Among 8 films that contain silver, a crystal with a minimum direct gap of 1.526 eV, within 0.030 eV, is sought. Calculations with LDA in CP2K are carried out for one candidate after another.

Values of the mean nearest-neighbour distance from earlier calculations are given below for all candidates.

| candidate | crystal structure | film | mean nearest-neighbour distance (Å) |
|---|---|---|---|
| InAgSe2(110) | I-42d | 4.3 Å | 2.52 |
| Cu6Ag2SeO3(0001) | – | 12 Å, Se at the surface | 1.92 |
| AgBr(11-20) | wurtzite | 8.7 Å | 2.58 |
| Ag2O(111) | Pn-3m | 10.9 Å | 2.03 |
| GaAgSe2(110) | I-42d | 8.4 Å | 2.41 |
| Cu6Ag2SO3(0001) | – | 12 Å, S at the surface | 1.91 |
| Cu3AgO2(0001) | – | 12 Å, O at the surface | 1.87 |
| AlAgSe2(110) | I-42d | 6.3 Å | 2.39 |

For films that contain silver, earlier results indicate that the mean nearest-neighbour distance and the minimum direct gap mostly rise together. Candidates were therefore chosen on this basis. The first candidate is Ag2O(111), and its minimum direct gap comes out as 0.375 eV. With the result too low, AgBr(11-20) is taken next, as its mean nearest-neighbour distance of 2.58 Å is larger. It gives 1.547 eV. The target 1.526 eV is thereby met, so this crystal was taken as the one looked for.